### Which of the crystals of three elements has the wanted maximum zone-centre phonon frequency without LO shift

Which of 10 crystals of three elements has a maximum zone-centre phonon frequency without LO shift of 636 cm⁻¹, within 20 cm⁻¹? We answer this by calculating the maximum zone-centre phonon frequency without LO shift with PBE+D3(BJ) in VASP, one candidate after the other. Earlier calculations have already provided the mean nearest-neighbour distance of these candidates. They are listed here.

```
candidate,structure,mean nearest-neighbour distance (Å)
Rb3HI2,P4/mmm,3.268
SnPbAs2,R3m,2.668
ZrAsBr,P3m1,2.686
TaSbCl8,P2,2.368
ReTeS,P-3m1,2.503
BeBrCl,Ima2,2.080
AgH2N,P4_2/ncm,1.398
LiInBr4,Cmmm,2.665
TaMoS4,P-6m2,2.433
As4P3Br3,Cm,2.506
```

In earlier results for crystals of three elements, the maximum zone-centre phonon frequency without LO shift has mostly been lower where the mean nearest-neighbour distance is larger, so the mean nearest-neighbour distance serves as a guide for picking candidates. Our first calculation, for ReTeS, gives a maximum zone-centre phonon frequency without LO shift of 399 cm⁻¹. Since the value is too low, we pick TaSbCl8, whose mean nearest-neighbour distance is smaller at 2.368 Å. The calculation gives 390 cm⁻¹. Here the rule of thumb fails: the result for TaSbCl8 lies further from the target. The mean nearest-neighbour distance is only part of the picture, and the search continues. Since the value is too low, we pick BeBrCl, whose mean nearest-neighbour distance is smaller at 2.080 Å. The calculation gives 649 cm⁻¹. Since this matches 636 cm⁻¹ within the tolerance, the search ends with this crystal.